## Target mean nearest-neighbour distance for Si3Ge2SnN8 (Pm) through adjustment of the pressure

We want to find the pressure at which Si3Ge2SnN8 (Pm) has a mean nearest-neighbour distance of 1.755 Å, give or take 0.001 Å. The runs use PBEsol in VASP 6.6.1. For this question the available settings are 0, 5, 10 and 15 GPa. Intermediate values cannot be run.

The search begins at 0 GPa, with a result of 1.777 Å. The result so far is too high, and pressure usually brings the atoms closer together. On that basis the search continues with 5 GPa, which returns 1.769 Å. A straight line through the last two runs reaches the target at about 13.8 GPa. The nearest available setting is 15 GPa, which gives 1.755 Å. With this result inside the tolerance, the search is complete. It took three runs in total.